Matching a specified volume per atom among crystals of three elements

This search determines which of 14 crystals of three elements reaches a volume per atom of 13.1 Å³ within 0.5 Å³. The volume per atom is obtained with PET-OMat-S in UPET 0.3.1, for one candidate per run.

Known values of mean atomic mass for all candidates:

| candidate | structure | mean atomic mass (u) |
|---|---|---|
| ZrHf3O8 | Pmm2 | 62.89 |
| HfSnS4 | Imma | 70.91 |
| Hf5Ta3Si8 | Pmm2 | 103.75 |
| Zr4Pt7Ge6 | Im-3m | 127.43 |
| NaNbO3 | P4mm | 32.78 |
| LaRhAs | I4_1md | 105.58 |
| Li7BiO6 | R3 | 25.25 |
| Pd3Pt3Si2 | Pmmm | 120.08 |
| NbCo2Mo | Cmmm | 76.68 |
| NbAlC2 | P3m1 | 35.98 |
| Hf3TaFe8 | P3m1 | 96.93 |
| VPO4 | Cmcm | 24.32 |
| WMoC2 | Pmm2 | 75.95 |
| VGaCo2 | Pm-3m | 59.63 |

Selection rule, valid for crystals of three elements: a higher mean atomic mass mostly indicates a larger volume per atom, according to earlier results.

Starting with Hf5Ta3Si8, the calculation yields a volume per atom of 17.1 Å³. Above target. Selecting a lower mean atomic mass: HfSnS4, mean atomic mass 70.91 u, result 24.0 Å³. For HfSnS4, the deviation from the target increased, against the expected tendency. This shows that mean atomic mass is not the only factor. The search proceeds. To lower the result, VPO4 is chosen, whose mean atomic mass is lower (24.32 u). Its value is 11.3 Å³. A straight line through the last two results puts the target at a mean atomic mass of about 30.92 u. Of the remaining candidates, NaNbO3 (32.78 u) comes nearest. It gives 13.2 Å³. The value lies within the tolerance around the target of 13.1 Å³, so this crystal is the one sought.